Question: what biaxial strain in the (0001) plane gives Ti3Pd3Si2Ge (P-62m) a volume per atom of 14.6 Å³, within 0.1 Å³? The runs below use r2SCAN as implemented in GPAW 26.7.0. The settings I can compute are limited to -3.6, -2.4, -1.2 and 0 %.

Starting at 0 %, I get 15.1 Å³. My current result is too high, and stretching a crystal usually gives it more volume. I therefore chose -1.2 % and obtained 15.0 Å³. Right direction, but too short a step. I continue to -2.4 % and get 14.8 Å³. From a straight line through the last two points, the target lies at roughly -3.6 %. I use -3.6 % and get 14.6 Å³. This result lies within the tolerance of the target, and I stop after four runs.

Below are the runs described above, listed from first to last.

```
strain (%)  volume per atom (Å³)
0                           15.1
-1.2                        15.0
-2.4                        14.8
-3.6                        14.6
```